Screening crystals of space group R3 for a target formation energy

The question was which of these 13 crystals of space group R3 has a formation energy of −2.521 eV/atom, give or take 0.090 eV/atom. I ran the candidates one by one with PBEsol in Quantum ESPRESSO 7.5.

Below is what earlier calculations give for the volume per atom of each candidate.

```
candidate   volume per atom (Å³)
RbLiBi2O6                  14.22
ScAl2GaO6                   9.48
V3Al3As8                   24.33
HfZn2GeO6                  10.65
LiTaNbAgO6                 11.45
VCr3Si4                    12.04
MnBiO3                     11.89
Y2GaInO6                   12.70
AlGa2InS6                  18.64
LiTa2CuO6                  10.70
Al5InN6                    11.20
Ga2InBiO6                  11.53
Pd4Si3Ge                   14.40
```

For crystals of space group R3, earlier results show a clear trend. A larger volume per atom usually means a higher formation energy. So I picked candidates with that in mind. First up was RbLiBi2O6. The result was −1.077 eV/atom. Too high. Next was ScAl2GaO6, with a smaller volume per atom of 9.48 Å³. The result was −2.909 eV/atom. A straight line through the last two results puts the target at a volume per atom of about 10.48 Å³. Of those left, HfZn2GeO6 comes nearest, at 10.65 Å³. It gave −2.160 eV/atom. The search came up empty after three runs. For a target of −2.521 eV/atom, the results and the search rule say the volume per atom should lie between 9.48 Å³ and 10.65 Å³. No untried candidate does. HfZn2GeO6 was the closest, at −2.160 eV/atom.